The aim is to identify, among 10 crystals that contain tin, a crystal with a mean nearest-neighbour distance within 0.0400 Å of 1.9961 Å. The mean nearest-neighbour distance is obtained with PBE in VASP for a single candidate at a time. The mean atomic mass is already known for each candidate and is listed below:

| candidate | structure | mean atomic mass (u) |
|---|---|---|
| LiZnSn2 | P-3m1 | 77 |
| ZnCdSnO4 | Pmc2_1 | 51 |
| Si2Sn | P3m1 | 58 |
| Cd3Ag3Sn2 | Pmm2 | 112 |
| HfWSi4Sn2O16 | P-4m2 | 40 |
| LaAuSn | P6_3mc | 152 |
| Si4GeSnC4 | P3m1 | 35 |
| HfWSn2O8 | Pmmm | 61 |
| Mn3Cu3Sn2 | P-3m1 | 74 |
| Sn2PbS3 | P-3m1 | 90 |

Earlier results for crystals that contain tin show that those with a higher mean atomic mass mostly have a larger mean nearest-neighbour distance. This guides the choice of candidates.

The first candidate is Mn3Cu3Sn2, for which the mean nearest-neighbour distance comes out as 2.6522 Å. This is too high, so a crystal with a lower mean atomic mass is taken next: Si4GeSnC4, whose mean atomic mass is 35 u. It gives 1.9703 Å. This value agrees with the target of 1.9961 Å within the tolerance, so this crystal is the one sought.